The biaxial strain in the (001) plane at which the minimum direct gap of ScInSiGeO7 (P1) reaches 4.998 eV within 0.008 eV is sought. It is determined by r2SCANh calculations with the unnamed code. All structures had been relaxed with PBEsol before the values were calculated. Only -2.4, -1.2, 0, +1.2 and +2.4 % are supported as settings for new runs.

At 0 %, a value of 4.933 eV is obtained. Too low. A second run at +1.2 % is needed to establish the direction and gives 4.853 eV. From a straight line through the last two results, the target is expected at about -1.0 %. The run at -1.2 %, the nearest possible, gives 4.979 eV. The direction was right, but the change was too small. At -2.4 %, further on, 4.998 eV is obtained. This is within the tolerance, and the search ends.

All runs described above are listed below in the order in which they were made.

```
strain (%)  minimum direct gap (eV)
0                             4.933
1.2                           4.853
-1.2                          4.979
-2.4                          4.998
```